Here the search runs over 8 films that contain manganese: the aim is a maximum atomic spin moment of 2.9 μB, within 0.1 μB, and each candidate is calculated on its own with PBE in CP2K 2026.2. The structures used here come from an earlier relaxation with LDA, a different method from the one used for the values. The density of states near the Fermi level of every candidate is known from earlier calculations and is listed here.

<table>
<tr><th>candidate</th><th>crystal structure</th><th>film</th><th>DOS within 0.2 eV of the Fermi level (states/eV per atom)</th></tr>
<tr><td>MnAl2Ni(110)</td><td>P4/mmm</td><td>3.9 Å</td><td>0.74</td></tr>
<tr><td>Mg2MnZn3S6(110)</td><td>–</td><td>7 Å, Mg at the surface</td><td>0.08</td></tr>
<tr><td>MnPt3(111)</td><td>Cu3Au type</td><td>6.7 Å</td><td>1.04</td></tr>
<tr><td>MnZn2Ni(110)</td><td>P4/mmm</td><td>7.4 Å</td><td>0.66</td></tr>
<tr><td>MnZnS2(110)</td><td>–</td><td>7 Å, Mn at the surface</td><td>0.25</td></tr>
<tr><td>MnZn3Sn2S6(110)</td><td>–</td><td>7 Å, Sn at the surface</td><td>0.15</td></tr>
<tr><td>MnMoN2(11-20)</td><td>P6_3/mmc</td><td>4.2 Å</td><td>0.70</td></tr>
<tr><td>MnCrGe2(110)</td><td>Heusler</td><td>8.2 Å</td><td>0.63</td></tr>
</table>

For films that contain manganese, past results indicate that the density of states near the Fermi level and the maximum atomic spin moment tend to move in opposite directions. A higher density of states near the Fermi level therefore points to a smaller maximum atomic spin moment, which informs the next choice.

The first candidate is MnZn3Sn2S6(110), with a maximum atomic spin moment of 4.4 μB. That is too high, so the next candidate should have a higher density of states near the Fermi level: MnAl2Ni(110), with 0.74 states/eV per atom. It gives 2.9 μB. With that result, the search has found its crystal, after two runs.